Among 12 films that contain tellurium, a crystal is sought with a work function of 4.978 eV, within a tolerance of 0.040 eV. The work function of each candidate is calculated in turn with PBE, using VASP.

For each candidate, the mean nearest-neighbour distance has been determined in earlier calculations. These values are collected below.

| candidate | crystal structure | film | mean nearest-neighbour distance (Å) |
|---|---|---|---|
| Pd3Te4I2(10-10) | – | 11 Å, I at the surface | 2.69 |
| GaIn2Te3(100) | Immm | 8.7 Å | 2.92 |
| ZrTe(11-20) | WC type | 3.8 Å | 2.96 |
| LaTe(001) | rock salt | 13.0 Å | 3.21 |
| MnZnTe2(10-10) | – | 11 Å, Te at the surface | 2.83 |
| Ti2TeO3(100) | – | 9 Å, Te at the surface | 2.05 |
| IrTe2(001) | Pa-3 | 13.1 Å | 2.64 |
| PdTeSe(010) | P2_1/c | 9.6 Å | 2.60 |
| Sb2Te2Se(010) | Cm | 6.3 Å | 2.78 |
| Pt3Te4(10-11) | R-3m | 3.4 Å | 2.59 |
| TlSbTe2(11-20) | R-3m | 6.7 Å | 3.13 |
| Zn2TeO(110) | – | 9 Å, O at the surface | 2.18 |

Among films that contain tellurium, a larger mean nearest-neighbour distance has in earlier results mostly gone together with a smaller work function. The search draws on this tendency.

The first candidate is LaTe(001), for which the work function comes out as 2.944 eV. The result lies below the target. A candidate with a smaller mean nearest-neighbour distance is therefore selected, namely Zn2TeO(110), at 2.18 Å, and its calculation yields 5.266 eV. Since the value exceeds the target, the next candidate should have a larger mean nearest-neighbour distance. The choice falls on Pt3Te4(10-11) (2.59 Å), which gives 5.006 eV. This identifies the crystal sought, and the search concludes after three runs.